Among 14 crystals of the CsCl type, one is sought whose lattice parameter a equals 3.756 Å to within 0.040 Å. Candidates are calculated in turn with r2SCAN, using VASP. The following table gives the mean atomic mass of every candidate, which is available beforehand:

```
candidate  mean atomic mass (u)
PdOs                      148.3
CO                         14.0
HoBi                      187.0
NbSi                       60.5
GaGe                       71.2
YbPd                      139.7
ScAl                       36.0
TiRh                       75.4
InSb                      118.3
CdW                       148.1
MnAs                       64.9
TbTl                      181.7
CrN                        33.0
MoSe                       87.5
```

Among crystals of the CsCl type, a higher mean atomic mass has generally gone together with a larger lattice parameter a in earlier results, and the search makes use of this.

The first calculation concerns ScAl, and the result is 2.951 Å. Since the value is too low, PdOs is calculated next, its mean atomic mass (148.3 u) being higher. The result is 3.077 Å. A higher mean atomic mass is called for, as the last value was too low. For HoBi, with a mean atomic mass of 187.0 u, the calculation gives 3.930 Å. According to a linear estimate, a mean atomic mass of approximately 179.1 u should meet the target. The nearest of the remaining crystals is TbTl, whose mean atomic mass is 181.7 u, and the calculation gives 3.796 Å. This crystal therefore meets the requirement, and the search ends.